Exercise: screening crystals that contain tungsten by maximum zone-centre phonon frequency without LO shift

Calculations with PET-OMat-S in UPET 0.3.1, one candidate at a time, are used to find which of 15 crystals that contain tungsten has a maximum zone-centre phonon frequency without LO shift of 776.54 cm⁻¹, within 20.00 cm⁻¹. From earlier calculations we already know the mean nearest-neighbour distance of every candidate. These values are collected in the following table.

```
candidate  structure  mean nearest-neighbour distance (Å)
AlGaW2S8          Cm                               2.3355
TaNbWC3         P3m1                               2.2086
Cr2W4CN        P-3m1                               2.2704
TaW3Si8         Immm                               2.6380
Hf2W2N5         C2/m                               2.1125
VW2CN2          P3m1                               2.1486
Ti3WO8          Immm                               1.9754
TiV2W        Heusler                               2.6828
K2ZrWO6       P4/mmm                               2.1525
TiWN          I4_1md                               2.0442
NbW3Si7Ge         Cm                               2.6359
W2C             Pbcn                               2.1177
Ta2Co9W          R3m                               2.4913
WMoSi4          Pmmn                               2.6063
WMoSi2C4        P3m1                               1.9321
```

We can be guided by a trend seen before in crystals that contain tungsten: those with a larger mean nearest-neighbour distance mostly have a lower maximum zone-centre phonon frequency without LO shift.

A calculation for Cr2W4CN comes first and yields 658.37 cm⁻¹.

The result is below the target. The next candidate should have a smaller mean nearest-neighbour distance, so we take Hf2W2N5 (2.1125 Å) and obtain 667.61 cm⁻¹.

Too low. We therefore choose WMoSi2C4, whose mean nearest-neighbour distance is smaller (1.9321 Å), and find 786.59 cm⁻¹.

The result fits the target of 776.54 cm⁻¹, so this is the crystal we wanted. In all, the search took three runs.